Using PBEsol in VASP, I look for the biaxial strain in the (0001) plane at which WMoN2 (P3m1) reaches a volume per atom of 10.99 Å³, within 0.04 Å³. I can run calculations only at the following settings: -4.5, -3, -1.5 and 0 %.

Starting at 0 %, I get 11.55 Å³.
So far the result is too high. Because stretching a crystal usually gives it more volume, the next run used -1.5 %. It gives 11.32 Å³.
Drawing a straight line through the last two results puts the target near -3.7 %. At -3 %, the nearest setting, I obtain 11.09 Å³.
That moved toward the target without reaching it. The next run is further on, at -4.5 %, and gives 10.87 Å³.
The search ends without a match. Results for -4.5 % and -3 %, adjacent settings, fall on either side of 10.99 Å³, and both are outside the tolerance. -3 % comes closest at 11.09 Å³. Interpolating linearly between them, I estimate the target setting at about -3.7 %.